Target: a defect formation energy of −0.96 eV, within 0.20 eV, among 11 point defects in crystals that contain selenium. Each candidate is calculated in turn using PET-MAD-S 1.6 in UPET 0.3.1. Earlier calculations supply the maximum shift of a host atom for the candidates, tabulated here.

| candidate | crystal structure | defect | max. shift of a host atom (Å) |
|---|---|---|---|
| Al2GaInSe6 | Pm | Se vacancy (site 2 of 6), cell of 29 atoms | 0.6 |
| SnPb4Se5 | R-3m | Pb vacancy (site 2 of 2), cell of 29 atoms | 0.2 |
| Zn5TeSe3S | Imm2 | Se vacancy (site 2 of 3), cell of 29 atoms | 0.8 |
| Pt3Se5S | – | Pt vacancy (next to 2 S and 4 Se), sheet, cell of 26 atoms | 2.3 |
| ZnCd2TeSe2 | P3m1 | Se vacancy (next to 3 Cd and 1 Zn), cell of 23 atoms | 1.1 |
| AlGaSe3 | R-3 | Al-on-Ga antisite, cell of 30 atoms | 0.1 |
| MgAl2Se2S2 | I4_1md | Al vacancy, cell of 27 atoms | 0.2 |
| Cd5Te4Se | R3m | Cd vacancy (site 3 of 5), cell of 29 atoms | 0.3 |
| BiSbTe2Se | – | Se-on-Te antisite (site 1 of 4), sheet, cell of 20 atoms | 0.1 |
| Sr5Si2Se | P4/mmm | Si vacancy, cell of 31 atoms | 0.5 |
| GeSnSe4 | I-4 | Ge vacancy, +0.8% biaxial strain in the (001) plane, cell of 29 atoms | 0.9 |

Earlier results for point defects in crystals that contain selenium show that those with a larger maximum shift of a host atom mostly have a higher defect formation energy, which guides the choice. The first candidate is the Pb vacancy in SnPb4Se5, with a defect formation energy of 1.31 eV. As the value is above the target, the Al-on-Ga antisite in AlGaSe3 is chosen next for its smaller maximum shift of a host atom of 0.1 Å. It yields −1.09 eV. This crystal is the one sought, and the search ends.